The question here is what strain along [100] under uniaxial stress brings the mean nearest-neighbour distance of GaAlAs2 (Cm) to 2.4252 Å, within 0.0007 Å. Runs with GFN1-xTB in tblite 0.8.0 are used to find it. Within this data set, results can only be looked up at -1.5, -0.75, 0, +0.75 and +1.5 %.

The first setting tried is 0 %, and the result is 2.4379 Å.

So far the value is too high. It is known that stretching a crystal usually moves its atoms apart. This points to −1.5 % as the next setting, and the run there gives 2.4256 Å.

This meets the target of 2.4252 Å within the tolerance. The search took two runs in total.